## Which of the crystals that contain calcium reaches a given maximum zone-centre phonon frequency without LO shift

This section searches 12 crystals that contain calcium for a maximum zone-centre phonon frequency without LO shift of 624.56 cm⁻¹ within 20.00 cm⁻¹. Each candidate is calculated in turn with PET-OMat-S in UPET.

For each candidate, the volume per atom is already known from earlier calculations:

```json
[
  {"candidate": "Ca2Hg2CS", "structure": "P-6", "volume per atom (Å³)": 21.30},
  {"candidate": "CaSi6", "structure": "Cmcm", "volume per atom (Å³)": 18.69},
  {"candidate": "CaTlF3", "structure": "cubic perovskite", "volume per atom (Å³)": 18.37},
  {"candidate": "Ca3Y3Sn2", "structure": "Pmmm", "volume per atom (Å³)": 29.90},
  {"candidate": "CaMgFe4O8", "structure": "R3m", "volume per atom (Å³)": 11.79},
  {"candidate": "Ba2CaSi6", "structure": "P-3m1", "volume per atom (Å³)": 24.23},
  {"candidate": "Ca6SiBiN2", "structure": "Fm-3m", "volume per atom (Å³)": 22.95},
  {"candidate": "CaHfNi10", "structure": "P6/mmm", "volume per atom (Å³)": 13.06},
  {"candidate": "CaMnCoP2", "structure": "I-4m2", "volume per atom (Å³)": 14.77},
  {"candidate": "CaRu2GeO6", "structure": "Fm-3m", "volume per atom (Å³)": 11.98},
  {"candidate": "CaPd2P2", "structure": "I4/mmm", "volume per atom (Å³)": 16.98},
  {"candidate": "Ca2ZnBi2", "structure": "Ibam", "volume per atom (Å³)": 30.70}
]
```

Earlier results establish a rule that holds for crystals that contain calcium: as the volume per atom rises, the maximum zone-centre phonon frequency without LO shift mostly falls. This rule steers the search. Our first calculation, for CaTlF3, gives a maximum zone-centre phonon frequency without LO shift of 383.60 cm⁻¹. We continue with CaMgFe4O8, whose volume per atom is smaller at 11.79 Å³, because the last result is too low. This yields 634.03 cm⁻¹. The value lies within the tolerance, so this is the crystal in question and no further candidates need checking.